### Finding the biaxial strain in the (001) plane that gives GeSn (zinc blende) a desired density

The question addressed here is at which biaxial strain in the (001) plane the density of GeSn (zinc blende) reaches 5.645 g/cm³, within 0.010 g/cm³, and it is answered by GFN1-xTB calculations in tblite 0.8.0. Calculations are available only at -3, -1.5, 0, +1.5 and +3 %, so the answer can be given only in terms of these settings.

A first calculation at 0 % gives a value of 5.618 g/cm³. The present value is too low. Given that stretching a crystal usually lowers its density, the appropriate step is towards -3 %, and the run at that setting returned 5.750 g/cm³. With the target lying between the values found at -3 % and 0 %, the search continues at -1.5 %, between these two settings, where the result is 5.681 g/cm³. At this point the search stops without success. The results for -1.5 % and 0 % enclose the target of 5.645 g/cm³, yet these neighbouring settings both miss the tolerance. Of the two, 0 % comes closest with 5.618 g/cm³, and a linear estimate between them puts the target at approximately -0.6 %.

For reference, the table that follows lists every run discussed so far, arranged in the sequence in which it was performed.

| strain (%) | density (g/cm³) |
|---|---|
| 0 | 5.618 |
| -3 | 5.750 |
| -1.5 | 5.681 |